On the share of Ir replaced by Ni required for a given volume per atom of Ir (fcc)

The question considered here is which share of Ir replaced by Ni gives Ir (fcc) a volume per atom of 10.88 Å³, to within 0.20 Å³. It is answered with MACE-MPA-0 calculations carried out in MACE. The set of settings at which calculations were possible is limited to 0, 25, 50 and 100 %.

The search begins at 50 %, where the value obtained is 12.84 Å³. Being too high, the first value calls for a second run, since the appropriate direction cannot be inferred from one result. At 25 %, the value is 13.80 Å³. As the last step led away from the target, the next setting, 100 %, is chosen on the other side. It gives 10.92 Å³. Since this agrees with the target of 10.88 Å³ to within the tolerance, the search concludes after three runs.